At what share of Sb replaced by P does the lattice parameter a of KMgSb (P4/nmm) come to 4.4197 Å, within 0.0200 Å? To answer this, we carried out PET-OMAD-S calculations with UPET 0.3.1. The setting can take only the values 0, 25, 50, 75 and 100 %, and no other values were available for the calculations.

The first run, at 50 %, gives 4.6140 Å. The result is too high, but with only one point the direction of change is unknown. A second run at 0 % gives 4.7710 Å. The value moved away from the target instead of toward it. A run on the other side, at 100 %, yields 4.4208 Å. This value is close enough to the target of 4.4197 Å, and no further runs are needed.